# Target mean nearest-neighbour distance among crystals that contain selenium

Which of 14 crystals that contain selenium has a mean nearest-neighbour distance of 2.481 Å, within 0.020 Å? Candidates are calculated one at a time with rVV10 in the unnamed code.

The mean atomic mass of each candidate is already known:

```
candidate,mean atomic mass (u)
NiPt2Se6 (R-3),103
Zr2Hf3SeS9 (Cm),72
Ti2NbSe2S4 (P3m1),53
MoSe3 (Cmcm),83
H4SeCN2 (Pnma),15
Ga2SeS4 (C2/m),50
V3Se2S4 (P-3m1),49
WSnSe2S2 (Cm),87
GeBi2Sb2Se7 (P3m1),107
GeSnBi4Se8 (C2/m),119
CdGeSe2 (P-6m2),86
GeSnSe2 (P4mm),87
HfMoTe2Se2 (P3m1),115
NiSe2 (P6_3mc),72
```

The choice is guided by earlier results for crystals that contain selenium: a higher mean atomic mass there mostly comes with a larger mean nearest-neighbour distance.

The first candidate is WSnSe2S2, with a mean nearest-neighbour distance of 2.503 Å. The result lies above the target, so the search moves to a lower mean atomic mass. CdGeSe2, at 86 u, gives 2.652 Å. CdGeSe2 runs against the heuristic: its result lies further from the target. Other factors than mean atomic mass matter, so the search continues. Next, with a lower mean atomic mass: Zr2Hf3SeS9 (72 u), giving 2.579 Å. A straight line through the last two results puts the target at a mean atomic mass of about 53 u. Of the remaining candidates, Ti2NbSe2S4 comes nearest (53 u) and gives 2.492 Å. Ti2NbSe2S4 meets the target with 2.492 Å.